### Tuning the density of Pt2Sn2SeS7 (Cm) through the strain along [010] under uniaxial stress

The aim of this part of the work was to locate the strain along [010] under uniaxial stress for which the density of Pt2Sn2SeS7 (Cm) equals 5.83 g/cm³ within a tolerance of 0.01 g/cm³. The calculations were carried out with PET-OMAD-S in UPET. Since runs are possible only at -3, -2, -1 and 0 %, the answer is restricted to these values.

The first calculation, at 0 %, gives 5.81 g/cm³.

It is known that stretching a crystal usually lowers its density. As the current result was too low, this pointed to -1 % as the next setting, and the run there gave 5.84 g/cm³. The result is thus within the tolerance, and the search concluded after two runs in total.